# Films with (11-20) faces that contain antimony: looking for a suitable electron affinity

I looked for one of 9 films with (11-20) faces that contain antimony with an electron affinity of 3.55 eV within 0.01 eV, calculating the candidates one by one with PBE in SIESTA. The crystal structures themselves come from an earlier relaxation with PBEsol. For each candidate, the band gap is known from earlier work, and I've listed it below.

| candidate | crystal structure | film | band gap (eV) |
|---|---|---|---|
| Ga3Sb2As(11-20) | P3m1 | 8.5 Å | 0.79 |
| In2SbAs(11-20) | R3m | 8.9 Å | 0.88 |
| Al2Ga2InSb5(11-20) | R3m | 8.8 Å | 0.73 |
| AlGa4Sb5(11-20) | R3m | 8.7 Å | 0.68 |
| GaInSb2(11-20) | R3m | 4.5 Å | 1.15 |
| AlGaSbAs(11-20) | – | 8 Å, Sb at the surface | 0.53 |
| GaAlSb2(11-20) | R3m | 8.7 Å | 0.68 |
| AlIn2Sb2As(11-20) | P3m1 | 4.4 Å | 1.47 |
| GaInSbAs(11-20) | P3m1 | 6.5 Å | 0.73 |

For films with (11-20) faces that contain antimony, previous results suggest that where the band gap is larger, the electron affinity is mostly smaller. I let that guide the search.

First up was AlIn2Sb2As(11-20), at 3.46 eV.

Since the result is below the target, I picked GaInSb2(11-20), whose band gap is smaller, at 1.15 eV. It came out at 3.55 eV.

So this is the crystal in question, and the search ended after two runs.